**Finding a crystal with a chosen work function among films that contain titanium**

Using r2SCAN+D3(BJ)-ATM in the unnamed code, we work through 12 films that contain titanium, one at a time, in search of a work function of 3.911 eV within 0.060 eV. For each candidate, the mean nearest-neighbour distance is already known from earlier calculations:

```
candidate        crystal structure    film  mean nearest-neighbour distance (Å)
Ti3MoSi2C6(100)                 C2  14.5 Å                               1.9071
TiWSi2Ge2(110)                F222   8.2 Å                               2.5073
Ti2CN(11-20)                  R-3m   4.5 Å                               2.0787
TiAl2(100)                    Cmmm   5.9 Å                               2.7437
HfTiN2(001)                   Pmmn  10.5 Å                               2.1593
ZrTiC2(110)                 P4/mmm   6.8 Å                               2.1962
Ti4O5(100)                    I4/m   6.6 Å                               1.9733
LaTiO3(100)                   Pnma   8.4 Å                               2.0297
HfTiSi3Ge(100)                  C2   6.5 Å                               2.5358
TiGe2(100)                    Fddd   3.7 Å                               2.5172
TiIrO4(100)                   Cmmm  12.7 Å                               1.9141
TiAl2Ag(110)                P4/mmm   6.1 Å                               2.7637
```

Earlier results establish a rule that holds for films that contain titanium: the mean nearest-neighbour distance and the work function mostly rise together. This rule steers the search.

Our first calculation, for TiAl2(100), gives a work function of 4.218 eV. Since the result is too high, the next candidate has a smaller mean nearest-neighbour distance. We choose HfTiSi3Ge(100) (2.5358 Å) and obtain 4.147 eV. This is too high, so we turn to a crystal with a smaller mean nearest-neighbour distance: TiWSi2Ge2(110), with 2.5073 Å, which gives 4.237 eV. The result for TiWSi2Ge2(110) moves away from the target, against the rule of thumb, so the mean nearest-neighbour distance does not decide the matter on its own. Since the result is too high, the next candidate has a smaller mean nearest-neighbour distance. We choose ZrTiC2(110) (2.1962 Å) and obtain 3.924 eV. This crystal meets the target of 3.911 eV, and the search stops.